We want the share of W replaced by Mo at which WS2 (single layer) has an electron affinity of 3.82 eV. A deviation of up to 0.02 eV is acceptable. The calculations use revPBE in PySCF. The crystal structures were relaxed beforehand with PBE. Runs are possible only at the settings 0, 25, 50, 75 and 100 %.

Start with a run at 100 %. This gives 4.13 eV. The first setting lies at the end of the range. Its value is too high. So the search continues on the one side that is left, with 50 %. This gives 3.94 eV. A straight line through the last two runs reaches the target at about 18 %. The nearest available setting is 25 %. It gives 3.82 eV. The tolerance is met. The search took three runs.